For Zr2HfCN2 (I4mm), the volume per atom depends on biaxial strain in the (001) plane. Which value gives 12.45 Å³, within 0.02 Å³? PBE calculations in VASP decide. The choice of settings is fixed. Calculations can be done at 0, +0.8, +1.6 and +2.4 %, and at no other values.

We start at 0 %. The result is 12.29 Å³. Our value is too low. Because stretching a crystal usually gives it more volume, the search moves toward +0.8 %. That run gives 12.45 Å³. That is close enough to 12.45 Å³. The search stops after two runs.